The aim is to find, among 8 films that contain phosphorus, one with an electron affinity of 4.11 eV (tolerance 0.05 eV). Candidates are calculated one by one using r2SCAN in GPAW.

Values of mean nearest-neighbour distance from earlier calculations are listed for every candidate below.

```
candidate      crystal structure    film  mean nearest-neighbour distance (Å)
Sr3P4(010)                  Fdd2   8.6 Å                               2.5870
GaP(110)             zinc blende  11.7 Å                               2.3506
Al2BAsP2(100)              I-4m2   7.3 Å                               2.1848
CdGeP2(110)                I-42d   4.0 Å                               2.3073
InP(11-20)              wurtzite   6.3 Å                               2.5251
In2AsP(11-20)                R3m   4.2 Å                               2.5202
BP(110)              zinc blende   6.4 Å                               1.9132
Ga3As2P(010)                Imm2  11.8 Å                               2.3932
```

Among films that contain phosphorus, a larger mean nearest-neighbour distance has mostly gone with a smaller electron affinity in earlier results. The search used this as a guide. CdGeP2(110) is calculated first and gives 4.40 eV. As the result exceeds the target, the next candidate has a larger mean nearest-neighbour distance. Ga3As2P(010) (2.3932 Å) yields 3.98 eV. Draw a straight line through the last two results. It reaches the target near a mean nearest-neighbour distance of 2.3666 Å. The closest remaining candidate is GaP(110) (2.3506 Å), and it gives 4.14 eV. This crystal is therefore the one sought, and the search ends here.